For In2O3 (R-3c), we look for the share of In replaced by Al at which the band gap comes to 2.258 eV, allowing a deviation of 0.200 eV. Each run uses RPBE in GPAW 26.7.0. Calculations are available only at the following settings: 0, 25, 50, 75 and 100 %.

To start, we try 25 %, which gives 1.552 eV.

So far the value is below the target. A second point at 50 % gives 2.285 eV.

With this result inside the tolerance, the search ends after two runs.

By interpolation, the setting for exactly 2.258 eV is about 49.1 %.